**Locating the pressure at which AgSiB (P6_3/mmc) attains a target lattice parameter a**

At which pressure does AgSiB (P6_3/mmc) attain a lattice parameter a of 3.391 Å (tolerance 0.003 Å)? This is addressed with PBEsol calculations performed in Quantum ESPRESSO. Calculations are available only at the following settings: 0, 2.5, 5, 7.5 and 10 GPa.

An initial run at 0 GPa gives 3.429 Å. It is known that pressure usually shortens the lattice parameters. As the value so far is too high, the search moves to 5 GPa, which gives 3.402 Å. The linear estimate is 7.0 GPa. The nearest setting, 7.5 GPa, is calculated next and gives 3.389 Å. With this result inside the tolerance, the search concludes after three runs.

All runs described above are listed below in the order performed.

```
pressure (GPa),a (Å)
0,3.429
5,3.402
7.5,3.389
```